## Determination of the pressure at which LiBr (rock salt) attains a specified minimum direct gap

The aim is to find the pressure at which LiBr (rock salt) has a minimum direct gap of 7.41 eV, to within 0.04 eV. Calculations were performed with G0W0@PBE using VASP. Before the present calculations, each structure was relaxed with PBEsol. Calculations are available only at the following settings: 0, 5, 10, 15 and 20 GPa.

At 15 GPa, the initial calculation yields 8.27 eV. The value is too high, and a single point does not indicate the direction of change. A second run at 5 GPa gives 8.06 eV.

Moving further in the same direction, the next run is made at 0 GPa. It gives 7.40 eV. This value lies within the tolerance of the target, and the search stops after three runs. An interpolation between the runs places the exact value of 7.41 eV near 0.08 GPa.